**A crystal with a specified minimum direct gap from among crystals of 5 elements**

To find a crystal among 8 crystals of 5 elements with a minimum direct gap of 0.30 eV (within 0.06 eV), candidates were calculated one after another at the RPBE level using VASP 6.6.1. Prior to these calculations, all structures were relaxed with r2SCAN. The following table lists the mean atomic mass, already known, for each of the candidates.

| candidate | structure | mean atomic mass (u) |
|---|---|---|
| CsRbSnI5Cl | Imm2 | 111.9 |
| Zn2CdSn3Se3S3 | P31m | 77.7 |
| CsRbSnI5Br | Imm2 | 116.8 |
| Ca3Zn2CdSe3S3 | P31m | 58.0 |
| YAlGaInO6 | R3 | 39.6 |
| CsRbSnI5F | Imm2 | 110.1 |
| Zn2CdHg3Se3S3 | P31m | 98.2 |
| Mg3Zn2CdSe3S3 | P31m | 54.1 |

In earlier results for crystals of 5 elements, crystals with a higher mean atomic mass mostly had a smaller minimum direct gap, which guides the selection here.

1. We began with CsRbSnI5F, whose minimum direct gap comes out as 0.79 eV.
2. The value lies above the target, and the next candidate, CsRbSnI5Br, has a higher mean atomic mass of 116.8 u. It yields 0.36 eV.

With this result, the search has found the crystal it was looking for, after two runs.